## On locating a prescribed Fermi velocity among crystals of two elements

The aim is to identify, among 10 crystals of two elements, one with a Fermi velocity of 3.23 ×10⁵ m/s within 0.08 ×10⁵ m/s. The candidates are calculated one after the other with revPBE in VASP 6.6.1. All calculations were performed on structures that had been relaxed with PBE beforehand.

Values of the mean atomic mass, known beforehand for every candidate, are collected in the following table.

| candidate | mean atomic mass (u) |
|---|---|
| WMo3 (P4/mmm) | 117.92 |
| Co3Rh (Cu3Au type) | 69.93 |
| FeNi (C2/m) | 57.27 |
| FeNi3 (Cu3Au type) | 57.98 |
| VO2 (fluorite) | 27.65 |
| NiCu (R-3m) | 61.12 |
| Ru3Mo (P-6m2) | 99.79 |
| FeSi (rock salt) | 41.97 |
| Co3Rh (P-6m2) | 69.93 |
| Co3Rh (Cmmm) | 69.93 |

In earlier results for crystals of two elements, the Fermi velocity mostly rises with the mean atomic mass, a higher mean atomic mass going with a higher Fermi velocity. This trend guides the selection. The calculation is first performed for FeSi, yielding a Fermi velocity of 2.60 ×10⁵ m/s. Since the value falls short of the target, a candidate with a higher mean atomic mass is chosen, namely FeNi3 (57.98 u). The calculation yields 3.20 ×10⁵ m/s. For FeNi3, a value of 3.20 ×10⁵ m/s is found, which lies within the tolerance, and the search ends after two runs.